### Setting the transverse strain of SiGeSn (P3m1) with the strain along [0001] under uniaxial stress: a worked example

Which strain along [0001] under uniaxial stress gives SiGeSn (P3m1) a transverse strain of -0.209 %? We accept any result within 0.040 %. To find out, we run PBE calculations in GPAW. Only the following settings can be chosen for a run: -2.4, -1.2, +1.2 and +2.4 %.

We begin at -1.2 %. The first run gives 0.223 %. The current value is too high. Here the physics helps, since a crystal that is stretched in one direction usually shrinks across it. The next setting is therefore +2.4 %. It gives -0.396 %. Draw a straight line through the last two runs. It reaches the target at about +1.3 %. The nearest available setting is +1.2 %, which gives -0.204 %. That is what we wanted. The target of -0.209 % is reached within the tolerance, and the search ends after three runs.